The question is at which pressure the density of LiCuO2 (C2/m) reaches 5.06 g/cm³, within 0.03 g/cm³. Calculations with PBEsol in VASP answer it. The set of accessible settings is limited to 0, 2.5, 5 and 10 GPa.

The first run is made at 0 GPa. It gives 4.57 g/cm³.

The last result was too low. It follows from physics that pressure raises the density. The search accordingly proceeds to 5 GPa. The run gives 4.85 g/cm³.

Drawing a straight line through the last two runs puts the target at about 8.8 GPa. The run is made at 10 GPa, as close as possible. It gives 5.07 g/cm³.

This lies within the tolerance. The search ends after three runs.